Here we search for the share of Te replaced by S that gives ZnCd2Te3 (C2) a mean nearest-neighbour distance of 2.712 Å, within 0.020 Å. Each run is a calculation with PET-MAD-S 1.6+D3(BJ) in UPET 0.3.1. One practical point before we go on: calculations can be done only at 0, 16.7, 50, 83.3 and 100 %.

We start at 100 % and get 2.408 Å. Here is what we know so far: the first run used the end of the range, and its value is too low. The remaining settings all lie on one side of it. Trying 50 % next, we get 2.514 Å. That was the right direction, but we are still short of the target. Going on to 16.7 % gives 2.602 Å. The last step went the right way but not far enough, so we go further, to 0 %. This gives 2.709 Å. Good, that lies within the tolerance of the target value. The search ends here.